This workflow searches 11 crystals that contain selenium for a minimum direct gap of 0.9 eV, accepting results within 0.1 eV. Each candidate is calculated in turn with GLLB-SC in GPAW. The crystal structures were relaxed beforehand with PBE. Below, the candidates are listed together with their mean atomic mass, which is known beforehand.

```
candidate            mean atomic mass (u)
Cd6Se5S (P3m1)                      91.78
MgSe (rock salt)                    51.64
BeCd2Se2S (Imm2)                    70.64
Zn3Te2Se (Cmc2_1)                   88.39
CdSe (zinc blende)                  95.69
ZnPb2Se2S (Cm)                     111.63
Zn4SeS3 (P3m1)                      54.58
GeSn2Te2Se (P2_1/m)                107.37
Mg8SeS7 (P3m1)                      31.11
ZrPbSeO2 (P4mm)                     81.88
Cd6Te3Se2S (Cm)                    103.94
```

In earlier results for crystals that contain selenium, crystals whose mean atomic mass is higher mostly have a minimum direct gap that is smaller. This trend steers the search.

The search starts with ZrPbSeO2. Its minimum direct gap comes out at 3.9 eV. Since the value is too high, GeSn2Te2Se is tried next because of its higher mean atomic mass of 107.37 u. Its result is 0.5 eV. Linear estimate for the mean atomic mass at the target: about 104.37 u. Nearest remaining candidate: Cd6Te3Se2S, at 103.94 u, giving 0.9 eV. With this result inside the tolerance, the crystal sought has been found.